Using vdW-DF-cx in VASP 6.6.1, we look for the biaxial strain in the (0001) plane at which the band gap of GaSe (P6_3mc) equals 0.214 eV to within 0.050 eV. Before these calculations, the structures were relaxed with a different method, PBE+D3(BJ). Only the settings -2.4, -1.2, 0, +1.2 and +2.4 % can be computed, and the search is restricted to these values.

The search begins at 0 %, with a result of 0.763 eV. The value is above the target. With only one point we cannot tell the direction, so we try -1.2 % next and get 1.050 eV.

A straight line through the last two runs reaches the target at about +2.3 %. The nearest available setting is +2.4 %, which gives 0.232 eV. That is close enough to the target of 0.214 eV, and the search stops after three runs.